Searching crystals of space group Cmmm for a chosen density of states near the Fermi level

Here the goal is a density of states near the Fermi level of 0.31 states/eV per atom, to within 0.02 states/eV per atom, and the candidates are 12 crystals of space group Cmmm. Using r2SCAN+rVV10 in the unnamed plane-wave code, we calculate them one at a time.

What we already know is the mean atomic mass of each crystal:

| candidate | mean atomic mass (u) |
|---|---|
| TiW2 | 139 |
| Ba3Cu | 119 |
| TaRe | 184 |
| Ba3Ni | 118 |
| In3Ni2Au | 110 |
| Hf4C3O | 96 |
| In3Ni2Ag | 95 |
| In3Ni2Cu | 88 |
| Ti4C3O | 30 |
| V4C3O | 32 |
| BaNi3O4 | 47 |
| Ba3Co | 118 |

Previous results give us a rule of thumb for crystals of space group Cmmm. When their mean atomic mass is higher, their density of states near the Fermi level is mostly higher too, and this guides the choice.

1. Our first calculation, for Ba3Cu, gives 1.41 states/eV per atom.
2. The value lies above the target. A crystal with a lower mean atomic mass should help, so Ti4C3O (30 u) is next, giving 0.31 states/eV per atom.

With this result, the search is over: this is the crystal we wanted, found after two runs.